From a pool of 12 crystals that contain cerium, one candidate at a time is calculated with LDA in GPAW 26.7.0, with the goal of finding a maximum atomic spin moment of 0.49 μB to within 0.02 μB. The calculations employ structures relaxed in advance with PBEsol. The table below gives the density of states near the Fermi level of each candidate, taken from previous calculations.

| candidate | structure | DOS within 0.2 eV of the Fermi level (states/eV per atom) |
|---|---|---|
| CeFeRu | Imma | 1.380 |
| CeTl3F6 | Fm-3m | 1.139 |
| CeIr3B | Pm-3m | 2.585 |
| CePt | Cmcm | 3.221 |
| CeCoSi | P4/nmm | 2.311 |
| CeAu2Si2 | I4/mmm | 1.882 |
| Rb3CeF6 | Fm-3m | 1.139 |
| CeCoRu | Imma | 1.511 |
| CeAl2Ni | Cmcm | 2.043 |
| CeHgPd | P-62m | 2.644 |
| CeCdPd | P-62m | 2.620 |
| Ce2CuO4 | I4/mmm | 1.714 |

The choice of candidates is guided by the observation, from earlier results for crystals that contain cerium, that a higher density of states near the Fermi level tends to coincide with a smaller maximum atomic spin moment. We begin with CeCoRu, for which the maximum atomic spin moment is 0.55 μB. As this exceeds the target, a crystal with a higher density of states near the Fermi level is chosen next: Ce2CuO4, with 1.714 states/eV per atom, which gives 0.49 μB. The target is reproduced within the tolerance, and this crystal is accordingly selected.